Dependence of the density of AlCu (P-1) on the strain along [001] under uniaxial stress

The question here is which strain along [001] under uniaxial stress gives AlCu (P-1) a density of 5.572 g/cm³, within 0.005 g/cm³. It is answered by a series of EAM calculations in LAMMPS. Calculations are available only at the settings -2, -1, 0, +1 and +2 %.

The first run, at 0 %, gives 5.591 g/cm³. It is established that stretching a crystal usually lowers its density. Since the value so far is too high, the search moved to +1 %, where the calculation gave 5.571 g/cm³.

Since this value is within the tolerance of the target value, no further runs are needed. Between the runs, an interpolated estimate gives about +0.95 % as the setting for exactly 5.572 g/cm³.